**Search among crystals of space group Fm-3m for a given density**

Which of 8 crystals of space group Fm-3m has a density of 5.3 g/cm³ within 0.5 g/cm³ is determined by PBE+D3(BJ) calculations in VASP, one candidate at a time.

The table lists the known mean atomic mass of every candidate.

| candidate | mean atomic mass (u) |
|---|---|
| Ti3Al | 42.6 |
| CsRe3 | 172.9 |
| RbRe3 | 161.0 |
| Cs2AgBiBr6 | 106.2 |
| KRe3 | 149.4 |
| Li3Bi | 57.4 |
| K2LiAlH6 | 11.8 |
| LiY3 | 68.4 |

The choice is guided by earlier results for crystals of space group Fm-3m: where the mean atomic mass is higher, the density is mostly higher as well.

1. We start with K2LiAlH6, which gives 1.7 g/cm³.
2. This is too low, so a crystal with a higher mean atomic mass is next: Ti3Al, at 42.6 u. It gives 4.5 g/cm³.
3. The last two results, joined by a straight line, point to a mean atomic mass of about 51.4 u. The nearest candidate left is Li3Bi (57.4 u), which gives 5.5 g/cm³.

The result is within tolerance, and the search ends with this crystal after three runs.